The task is to locate the biaxial strain in the (0001) plane at which LaNi5 (P6/mmm) reaches a density of 8.855 g/cm³, with a tolerance of 0.010 g/cm³. Calculations were done with PBEsol in Quantum ESPRESSO 7.5. Only the following settings can be checked: -1, -0.5, 0, +0.5 and +1 %.

The first run, at 0 %, gives 8.749 g/cm³. Current result: too low. It is known that stretching a crystal usually lowers its density. That points to −1 %, which gives 8.861 g/cm³. The result meets the target (8.855 g/cm³) within tolerance. Search complete. Between the runs, interpolation puts exactly 8.855 g/cm³ at about −0.946 %.